Sought: a crystal among 15 crystals of space group Cm whose maximum zone-centre phonon frequency without LO shift is 106.30 cm⁻¹, within 20.00 cm⁻¹. The maximum zone-centre phonon frequency without LO shift is obtained with PET-OMAD-S in UPET, for one candidate at a time.

Values of the bulk modulus from earlier calculations are given below for all candidates.

\begin{tabular}{lr}
\hline
candidate & bulk modulus (GPa) \\
\hline
Y2Sc3AlN6 & 180 \\
Ga3InSbAs3 & 55 \\
Zn4TeSe3 & 58 \\
Al3Ga3InN7 & 178 \\
TaNbAs2 & 156 \\
AlGa6As5N2 & 80 \\
MgZn3Hg2S6 & 65 \\
In4SbAs2P & 52 \\
Al2AsP & 76 \\
In4BP5 & 74 \\
TaNbSi2Ge2 & 154 \\
In2IBr & 20 \\
TaSi2Ge2C & 114 \\
Al7Sb4As3 & 56 \\
Al2In6AsN7 & 122 \\
\hline
\end{tabular}

Earlier results for crystals of space group Cm show that those with a higher bulk modulus mostly have a higher maximum zone-centre phonon frequency without LO shift. This was used to guide the choice of candidates. The search begins with TaNbSi2Ge2, which gives 307.28 cm⁻¹. The last value lies above the target. Moving to a lower bulk modulus, TaSi2Ge2C (114 GPa) is calculated, and 812.00 cm⁻¹ is obtained. For TaSi2Ge2C, the value moves away from the target, which shows that the bulk modulus is not the only factor. The search is continued nonetheless. A crystal with a lower bulk modulus is required, as the last value is too high. In2IBr, whose bulk modulus is 20 GPa, yields 112.47 cm⁻¹. The target of 106.30 cm⁻¹ is matched within the tolerance by this crystal, and the search was closed after three runs.